Among 13 crystals of space group Pm that contain oxygen, the search looks for one with a minimum direct gap of 3.32 eV (within 0.10 eV). Each candidate is calculated separately with r2SCAN in VASP 6.6.1.

Previous calculations provide the formation energy of each candidate. They are summarised in the table below.

```
candidate,formation energy (eV/atom)
Mg2ZnCdO4,-2.149
NaLiHf4Bi2O12,-2.964
Ba2SrTi3O9,-3.467
Nb2SbAsO10,-2.024
LaLuSc2O6,-3.723
TaNbBi2O10,-1.820
HfTi2SiO8,-3.297
MgZn2CdO4,-1.832
Zr3TiSe2O6,-2.982
Sc3InO6,-3.230
TiWO5,-2.647
Zr2TiPb3O9,-2.692
Hf2TiSiO8,-3.408
```

Within crystals of space group Pm that contain oxygen, previous results show an opposite trend between the two properties: as the formation energy increases, the minimum direct gap mostly decreases. The next candidate is chosen with this in mind.

1. TaNbBi2O10 is calculated first, with a result of 0.93 eV.
2. That is below the target. The next candidate therefore has a lower formation energy: Sc3InO6, at -3.230 eV/atom, which gives 3.31 eV.

With this result the search is complete. It took two runs in total.